The task: find one of 11 crystals that contain oxygen whose effective electron mass is 0.24 mₑ, within 0.04 mₑ. We calculate candidates one by one with PBEsol in Quantum ESPRESSO 7.5. Earlier calculations give the minimum direct gap of each candidate. The table lists them.

<table>
<tr><th>candidate</th><th>structure</th><th>minimum direct gap (eV)</th></tr>
<tr><td>Si2GeSnO8</td><td>P3</td><td>2.95</td></tr>
<tr><td>KLaC2O6</td><td>Pmn2_1</td><td>3.95</td></tr>
<tr><td>ZrHfGeO6</td><td>P3m1</td><td>2.29</td></tr>
<tr><td>Ba2TaBiO6</td><td>C2/m</td><td>2.49</td></tr>
<tr><td>La3YO6</td><td>Pm</td><td>3.93</td></tr>
<tr><td>Rb2O</td><td>antifluorite</td><td>2.21</td></tr>
<tr><td>TiSiSn2O8</td><td>I-4m2</td><td>2.16</td></tr>
<tr><td>BaTiO3</td><td>C222_1</td><td>1.99</td></tr>
<tr><td>SiGeSn2O8</td><td>I-4</td><td>1.61</td></tr>
<tr><td>Mg3ZnO4</td><td>Cm</td><td>2.38</td></tr>
<tr><td>MgZnO2</td><td>P4/mmm</td><td>2.88</td></tr>
</table>

We draw on earlier results for crystals that contain oxygen. In these, a larger minimum direct gap mostly means a larger effective electron mass. That steers the choice.

Candidate one is TiSiSn2O8. The calculation gives 0.43 mₑ. The result lies above the target. The next candidate needs a smaller minimum direct gap. We take BaTiO3 (1.99 eV) and get 0.69 mₑ. BaTiO3 breaks the rule of thumb. Its result moves away from the target. The minimum direct gap alone does not decide. We continue. We need a lower value, so we move to a smaller minimum direct gap. SiGeSn2O8 has 1.61 eV and gives 0.21 mₑ. This crystal meets the target. No further calculation is needed.